# Which of the crystals of space group Aem2 has the wanted mean nearest-neighbour distance?

Our aim was to find a candidate among 13 crystals of space group Aem2 with a mean nearest-neighbour distance within 0.020 Å of 2.533 Å. The calculations were done one crystal at a time in UPET with PET-OMat-S.

For every candidate the mean atomic mass is already known, and we list it here.

```
candidate      mean atomic mass (u)
Zn4TeSe2S                     72.39
CdAg2SnTe2Se2                107.50
LiGa2CuS4                     42.27
Cu2ZnSnS4                     54.93
AlGa3SbAsP2                   61.85
CuAgHgGeSe4                   95.06
CdCu2SiS4                     49.48
LiGaTeS                       59.08
GaInAs2                       83.60
ZnGa2Te4                     102.18
Al2GaBN4                      23.82
In2HgTe4                     134.38
CoNiB                         42.81
```

Our choice was guided by earlier results for crystals of space group Aem2, where those with a higher mean atomic mass mostly also have a larger mean nearest-neighbour distance.

1. We started with ZnGa2Te4, which gives 2.659 Å.
2. This is higher than we want, so we went to GaInAs2, whose mean atomic mass of 83.60 u is lower. We get 2.538 Å.

That is close enough, so this is the one.